# Which of the crystals that contain vanadium has the wanted density

A density of 7.83 g/cm³, within 0.50 g/cm³, is wanted from one of 9 crystals that contain vanadium. Calculations with PET-MAD-S 1.6 in UPET test the candidates one after another. The candidates and their known mean atomic mass are as follows.

```
candidate     structure  mean atomic mass (u)
VW3                Cmmm                   151
VPtIrRe            Pmm2                   156
ZrTiV2Si4          Pmmm                    44
V3Ru               Cmcm                    63
Ta3VC4            Pm-3m                    80
BaV2Cu3H2O10       C2/m                    33
Ta3VC2             P3m1                   103
VP            rock salt                    41
VCoSe4             Cmmm                    71
```

Earlier results on crystals that contain vanadium show mean atomic mass and density rising together in most cases. So a higher mean atomic mass points to a higher density.

We start with Ta3VC2, which gives 13.04 g/cm³.

Since the value is too high, the next candidate has a lower mean atomic mass. That is V3Ru, with 63 u. Its result is 7.96 g/cm³.

That matches the target of 7.83 g/cm³. The search ends here.